To find which of 11 films that contain arsenic reaches an electron affinity of 4.9 eV to within 0.1 eV, candidates were calculated in turn using PBEsol as implemented in VASP.

The candidates and their band gap, as known from earlier calculations, are set out below.

\begin{tabular}{lrrr}
\hline
candidate & crystal structure & film & band gap (eV) \\
\hline
InAs(110) & zinc blende & 17.2 Å & 0.4 \\
Al5SbAs2P2(010) & Imm2 & 8.1 Å & 0.6 \\
K4ZnAsP(11-20) & R3m & 11.3 Å & 0.6 \\
B10As2P3N5(11-20) & – & 7 Å, As at the surface & 0.2 \\
AlGaInAs3(010) & Imm2 & 10.3 Å & 0.6 \\
Ga5As4P(100) & Imm2 & 6.0 Å & 0.2 \\
AlIn2As3(010) & Imm2 & 12.6 Å & 0.9 \\
GaIn4As5(11-20) & R3m & 4.2 Å & 1.5 \\
NaBeAs(11-20) & P6\_3/mmc & 7.6 Å & 1.6 \\
Ga2InAs3(11-20) & P3m1 & 4.1 Å & 1.5 \\
Al5SbAs4(100) & I-4m2 & 4.1 Å & 1.3 \\
\hline
\end{tabular}

The choice was guided by earlier results for films that contain arsenic, in which a larger band gap usually accompanied a smaller electron affinity. The initial candidate, K4ZnAsP(11-20), has a calculated electron affinity of 2.2 eV. Since the value falls short of the target, the next candidate is Ga5As4P(100), whose band gap is smaller at 0.2 eV. Its result is 4.9 eV. Its result meets the target of 4.9 eV within the tolerance, which identifies it as the crystal sought.